**A target ionisation energy among films that contain selenium**

We look for a crystal among 10 films that contain selenium whose ionisation energy is 5.93 eV, to within 0.06 eV. Candidates are calculated one by one with r2SCAN in VASP 6.6.1. For each candidate, the mean nearest-neighbour distance from earlier calculations is as follows.

| candidate | crystal structure | film | mean nearest-neighbour distance (Å) |
|---|---|---|---|
| ZnHgTeSe(11-20) | R3m | 4.3 Å | 2.4908 |
| Cs2SeBr6(111) | Fm-3m | 12.3 Å | 2.8582 |
| CdHgSeS(11-20) | R3m | 4.3 Å | 2.5080 |
| Sr2SeS(110) | P4/mmm | 9.3 Å | 3.0311 |
| Mg2SeS(110) | P4/mmm | 10.6 Å | 2.5905 |
| LiGaSe2(110) | I-42d | 8.3 Å | 2.3889 |
| Zn2CdSe3(11-20) | P3m1 | 6.1 Å | 2.4400 |
| Cd2TeSe(100) | P4/nmm | 4.2 Å | 2.6871 |
| MgCdSe2(11-20) | R3m | 10.8 Å | 2.5564 |
| Sn3Te2Se(11-20) | P-3m1 | 8.7 Å | 2.8661 |

For films that contain selenium, earlier results suggest that a larger mean nearest-neighbour distance usually comes with a lower ionisation energy, and the search follows this.

First we calculate LiGaSe2(110), which gives 6.31 eV. Since the result exceeds the target, the next choice is CdHgSeS(11-20), whose mean nearest-neighbour distance of 2.5080 Å is larger. It yields 5.86 eV. Drawing a straight line through the last two results, we expect the target near a mean nearest-neighbour distance of 2.4895 Å. ZnHgTeSe(11-20), with 2.4908 Å, is the nearest remaining candidate and gives 5.63 eV. With ZnHgTeSe(11-20) the value moved the wrong way, despite its mean nearest-neighbour distance. Other factors matter too, and the search goes on. Since the value falls short of the target, Zn2CdSe3(11-20) was taken next because of its smaller mean nearest-neighbour distance of 2.4400 Å. The result is 5.94 eV. This is the crystal we were looking for, and the search ends here.